Using PBEsol in the unnamed code, we look for the share of Y replaced by Lu at which Y2O3 (R-3c) reaches a Young's modulus of 173.62 GPa, allowing a deviation of 1.00 GPa. Runs exist for 0, 25, 50, 75 and 100 % and for no other settings, so the question has to be answered on this grid.

Our first run is at 100 %. It gives 189.74 GPa. Since the first run, made at the end of the range, gave a value that was too high, every setting that could lower it lies on the same side. We take 75 % next and find 184.06 GPa.

The linear estimate from the last two runs is about 29 %. The nearest available setting is 25 %, and there the value is 173.79 GPa. This agrees with the target within the tolerance, which concludes the search.